At what pressure does Al2PN (P3m1) attain a lattice parameter c of 5.7505 Å, to within 0.0040 Å? Calculations with PET-OMat-S in UPET 0.3.1 are used to answer this. Within this study, a crystal can be evaluated at 0, 2.5, 5 and 7.5 GPa only.

The initial setting is 0 GPa. This gives 5.8030 Å.

So far the value is too high. It is known that pressure usually shortens the lattice parameters. The search therefore moves to 5 GPa, and the result is 5.7530 Å. At 5 GPa the value of 5.7530 Å meets the target, and the search concludes after two runs.